# Search for a target shear modulus among crystals of two elements

The question considered is which of 14 crystals of two elements reaches a shear modulus of 45 GPa, with a tolerance of 4 GPa. The shear modulus is computed candidate by candidate, with PET-OMAD-S in UPET 0.3.1.

The table below lists, for each candidate, the volume per atom obtained in earlier calculations.

| candidate | structure | volume per atom (Å³) |
|---|---|---|
| NbMo3 | Cmmm | 15.81 |
| Nb4C5 | I4/m | 11.77 |
| MoP2 | C2/m | 14.32 |
| GaP | P4_2/mnm | 21.18 |
| SnC3 | P-4m2 | 10.15 |
| Si3Sb4 | P6_3/m | 31.20 |
| Ta3Au | Fm-3m | 17.30 |
| SiSe2 | Cc | 26.79 |
| TaW2 | I4/mmm | 16.29 |
| BAs | wurtzite | 13.65 |
| CuRh3 | Cu3Au type | 13.07 |
| LiBr | rock salt | 19.80 |
| BeCl2 | P3_121 | 20.55 |
| VW4 | Fmmm | 15.20 |

The search draws on a tendency seen in earlier results for crystals of two elements, where those with a larger volume per atom mostly have a lower shear modulus. For Nb4C5, the first crystal calculated, the shear modulus is 167 GPa. As the result exceeds the target, the next candidate should have a larger volume per atom. SiSe2, with 26.79 Å³, yields 14 GPa. This result is too low. A crystal with a smaller volume per atom is therefore next. This is BeCl2, with a volume per atom of 20.55 Å³. It gives 14 GPa. Too low, so the search moves to a smaller volume per atom. Ta3Au, with 17.30 Å³, gives 44 GPa. With this result the target of 45 GPa is met within the tolerance, and this crystal is therefore the answer.